We searched among 8 crystals of three elements for one with a minimum direct gap of 3.199 eV, within 0.100 eV, calculating the minimum direct gap of one candidate at a time with HSE03 in VASP. The structures used here had first been relaxed with a different method, r2SCAN. The mean atomic mass of each candidate was already known and was listed in the table below.

| candidate | mean atomic mass (u) |
|---|---|
| PtSnS4 (P2/m) | 74 |
| GaInO3 (Pnma) | 47 |
| Ga3InSb4 (P3m1) | 101 |
| TaAgO3 (R-3c) | 67 |
| CsMgF3 (cubic perovskite) | 43 |
| Ga6As5P (P3m1) | 69 |
| YScN2 (C2/m) | 40 |
| In2AsP (P-4m2) | 84 |

Earlier data on crystals of three elements showed a higher mean atomic mass mostly paired with a smaller minimum direct gap. The next candidate was chosen with this in mind.

The search started with In2AsP. Its minimum direct gap was 0.686 eV.

Since the value was below the target, the search moved to a lower mean atomic mass with TaAgO3, at 67 u, which gave 3.157 eV.

The value was close enough to 3.199 eV, and the search stopped with this crystal.